Finding the share of Ge replaced by Si that gives Ge3N4 (P6_3/m) its target density

The question for Ge3N4 (P6_3/m) is at which share of Ge replaced by Si its density reaches 4.286 g/cm³, within 0.100 g/cm³. We are answering it with PBE calculations in VASP. The available settings are 0, 33.3, 50, 83.3 and 100 %, and nothing in between can be run.

We started at 83.3 % and got 3.523 g/cm³. This falls short of the target, and a single run gives no direction, so we added a run at 100 %. The result is 3.134 g/cm³.

A straight line through the last two runs reaches the target at about 51 %. The nearest setting we can use is 50 %, which gives 4.228 g/cm³. That is within the tolerance, so the search ends here after three runs.